## Crystals of the Cu3Au type: screening by lattice parameter a

This entry looks for a lattice parameter a of 3.6666 Å, to within 0.0400 Å, among 12 crystals of the Cu3Au type, calculating one candidate at a time with vdW-DF-cx in SIESTA 5.4.2.

Below, each candidate with its mean atomic mass, which is known beforehand.

| candidate | mean atomic mass (u) |
|---|---|
| TiPd3 | 92 |
| Fe3Pt | 91 |
| NbRh3 | 100 |
| InAg3 | 110 |
| YIn3 | 108 |
| ScIn3 | 97 |
| Cu3Pd | 74 |
| YPt3 | 169 |
| LaIn3 | 121 |
| NiCu3 | 62 |
| ScGa3 | 64 |
| FeNi3 | 58 |

Earlier results for crystals of the Cu3Au type show that those with a higher mean atomic mass mostly have a larger lattice parameter a. This guides the choice among the candidates.

1. Starting with TiPd3, the result is 3.8709 Å.
2. The result lies above the target, so the search moves to a lower mean atomic mass. Cu3Pd, at 74 u, gives 3.6637 Å.

Close enough to 3.6666 Å. This crystal is the one, found after two runs.